## Finding the biaxial strain in the (110) plane that gives AlAgTe2 (I-42d) a chosen volume per atom

We want to find the biaxial strain in the (110) plane at which AlAgTe2 (I-42d) has a volume per atom of 30.23 Å³, with a tolerance of 0.05 Å³. To do this, we run r2SCAN calculations in the unnamed plane-wave code at several settings. Runs were not possible at arbitrary settings. We could use -1.6, -0.8, 0, +0.8 and +1.6 % and no others.

To start, we try 0 %, which gives 30.73 Å³. The result so far is too high. Since stretching a crystal usually gives it more volume, the next setting should lie on the side that corrects this, so we ran -0.8 %, which gave 30.47 Å³.

Assuming the result changes linearly through the last two runs, the target lies at about -1.54 %. Using the nearest possible setting, -1.6 %, we obtain 30.20 Å³. This result meets the target within the tolerance, so we stopped the search at this point.